The aim is to find the share of Au replaced by Ag that brings the formation energy of CuAu5Sn6 (R-3) to -0.146 eV/atom within 0.009 eV/atom. We calculate this with PBEsol in the unnamed code. We compute this quantity only at 0, 20, 60, 80 and 100 %.

We start at 100 % and obtain -0.007 eV/atom. The search starts at one end of the range, where the value turns out too high. The remaining settings all lie on one side, and the run with 80 % returns -0.041 eV/atom.

A straight line through the last two runs reaches the target at about 18 %. The nearest available setting, 20 %, gives -0.149 eV/atom. This result lies within the tolerance, and the search ends.